We ask at which biaxial strain in the (001) plane the volume per atom of Al3Co (P4/mmm) reaches 13.400 Å³ within 0.010 Å³, and answer this with LDA calculations in CP2K 2026.2. We compute this quantity only at 0, +0.8, +1.6 and +2.4 %.

We start at +1.6 % and obtain 13.605 Å³.
So far the value is too high. The known trend that stretching a crystal usually gives it more volume points toward +0.8 %, and the run there produces 13.513 Å³.
A linear estimate from the last two runs puts the target near -0.18 %, so we run at 0 %, the closest available setting, and obtain 13.396 Å³.
With this value inside the tolerance around the target of 13.400 Å³, the search concludes.